# Matching a target density within crystals of space group P-43m

The aim was to identify which of 16 crystals of space group P-43m had a density of 3.85 g/cm³ within 0.10 g/cm³. Candidates were calculated one after the other with revTPSS in VASP.

The previously known mean atomic mass of the candidates is tabulated below.

| candidate | mean atomic mass (u) |
|---|---|
| In4SbAs3 | 100.73 |
| Al3BAs4 | 48.93 |
| Cd4Te3Se | 113.93 |
| Sn3As4 | 93.69 |
| NbCu3S4 | 51.47 |
| Sc3GaN4 | 32.58 |
| MgHg3Te4 | 142.06 |
| Cu3AsS4 | 49.23 |
| GeSn3C4 | 59.60 |
| TaCu3S4 | 62.48 |
| Hg4Te3Se | 158.02 |
| Cu3SbS4 | 55.08 |
| Nb4Co4Si3Ge | 63.69 |
| Ge3As4 | 73.94 |
| Zn4Te3Se | 90.41 |
| In4As3P | 89.38 |

Previous results on crystals of space group P-43m showed the mean atomic mass and the density mostly rising together, those with a higher mean atomic mass having a higher density. This guided the search.

The first candidate was Nb4Co4Si3Ge, with a calculated density of 7.26 g/cm³. The result exceeded the target, so a candidate with a lower mean atomic mass was calculated next. For Sc3GaN4, with 32.58 u, the result was 3.89 g/cm³. This value fell within the tolerance, so the crystal was accepted and the search was concluded.